To find the biaxial strain in the (001) plane that brings the band gap of GeC (zinc blende) to 1.500 eV within 0.030 eV, runs with LDA in SIESTA are made at several settings. Runs could be performed at 0, +1, +2 and +3 % and at no other settings.

A first calculation at +3 % gives 1.132 eV. With the first run placed at the extreme end of the range and its result too low, the search could only move in one direction. +1 % was therefore tried next, giving 1.482 eV. That result is within the tolerance, and no further runs were needed.